# Locating the share of Ca replaced by Sr at which Ca3SbN (Pm-3m) attains a required transverse speed of sound

This section describes a search for the share of Ca replaced by Sr at which the calculated transverse speed of sound of Ca3SbN (Pm-3m) equals 3.4 km/s within 0.1 km/s. All runs used PBEsol as implemented in VASP 6.6.1. Runs are available at 0, 33.3, 66.7 and 100 % and at no other settings.

Starting at 0 %, we obtain 3.7 km/s.

Since the first run was made at an extreme setting and the value obtained was too high, the remaining settings all lie on one side. Of these, 66.7 % is the next, and it gives 3.1 km/s.

A straight line through the last two runs reaches the target at about 33 %. The nearest available setting is 33.3 %, which gives 3.4 km/s.

This lies within the tolerance, and the search ends here.